Among 13 point defects in crystals that contain zirconium, we look for one whose defect formation energy equals 1.6 eV to within 0.2 eV. The defect formation energy is calculated with LDA in CP2K 2026.2, one candidate after another. From earlier calculations we already know the maximum shift of a host atom of each candidate, as listed in the following table.

| candidate | crystal structure | defect | max. shift of a host atom (Å) |
|---|---|---|---|
| ZrTiSi4 | Amm2 | Zr-on-Ti antisite, cell of 30 atoms | 0.07 |
| ZrTe2 | CdI2 type | Zr vacancy, cell of 26 atoms | 0.96 |
| ZrMoS4 | Pmma | S vacancy (next to 1 Mo and 2 Zr), cell of 23 atoms | 0.30 |
| ZrSn3O8 | Immm | O vacancy (site 1 of 3), cell of 23 atoms | 0.17 |
| ZrTiO4 | Pmc2_1 | O vacancy (next to 1 Ti and 2 Zr), cell of 23 atoms | 0.63 |
| ZrSi2Ge2SnN8 | Pm | Si-on-Ge antisite (site 2 of 2), cell of 28 atoms | 0.10 |
| ZrSe2 | CdI2 type | Se-on-Zr antisite, cell of 27 atoms | 0.06 |
| Sc2ZrAs2Se2 | Pmmm | Se vacancy (next to 2 Sc and 2 Zr), cell of 27 atoms | 0.16 |
| ZrBr3 | P6_3/mcm | Br vacancy, cell of 23 atoms | 0.15 |
| ZrO2 | P2_1/c | O vacancy (3-fold site), cell of 23 atoms | 0.09 |
| ZrTiSe2S2 | P-3m1 | S vacancy, cell of 23 atoms | 0.25 |
| Zr6Al2Fe | P-62m | Al-on-Zr antisite (14-fold site), cell of 27 atoms | 0.05 |
| ZrSnS4 | P-3m1 | S-on-Sn antisite, cell of 24 atoms | 0.09 |

Among point defects in crystals that contain zirconium, a larger maximum shift of a host atom has mostly gone together with a higher defect formation energy in earlier results. We use this trend to decide which candidate to try next. The first candidate is the Zr-on-Ti antisite in ZrTiSi4, and the calculation gives a defect formation energy of -0.1 eV. To raise the result, a candidate with a larger maximum shift of a host atom is selected: the S vacancy in ZrMoS4 (0.30 Å), giving 2.5 eV. The straight line through the two most recent results reaches the target at a maximum shift of a host atom of about 0.22 Å. Choosing the nearest remaining crystal, the S vacancy in ZrTiSe2S2 with 0.25 Å, we find 2.9 eV. Contrary to the rule of thumb, the S vacancy in ZrTiSe2S2 took us further from the target, which shows that the maximum shift of a host atom does not decide everything. The search goes on. As the last result is too high, we pick the O vacancy in ZrO2, whose maximum shift of a host atom of 0.09 Å is smaller, and find 1.0 eV. A straight line through the last two results puts the target at a maximum shift of a host atom of about 0.14 Å. Of the crystals left, the Br vacancy in ZrBr3 comes nearest, with 0.15 Å, and it gives 1.8 eV. The result lies close enough to the target of 1.6 eV, and this crystal is therefore the one sought.